This section determines the biaxial strain in its plane required for In3Se2S (single layer) to reach a minimum direct gap of 2.19 eV within 0.01 eV. All runs were performed in GPAW at the HSE06@PBE level. Prior to these calculations, the structures had been relaxed using r2SCAN. Calculations are available only at 0, +0.5, +1 and +1.5 %.

Starting at +1.5 % gave 2.09 eV.

A value that was too low was obtained with the first run, which used an extreme setting. Settings on one side only are left to be tried. +1 % was run next and yielded 2.19 eV. The required value of 2.19 eV is reproduced within the tolerance. No further settings were tried.